Aim: find the share of Ni replaced by Co at which FeNi6Pt (Fm-3m) has a Young's modulus of 225.75 GPa (tolerance 0.80 GPa). Method: PET-OMat-S, run in UPET. Calculations are limited to the settings 16.7, 50, 83.3 and 100 %.

Began at 83.3 % and got 232.11 GPa. Result above target, direction not yet known. A further run at 16.7 % gives 241.57 GPa. The value moved the wrong way. Switched to the opposite side, 100 %, which gives 225.22 GPa. That meets the target of 225.75 GPa within tolerance. No further runs needed.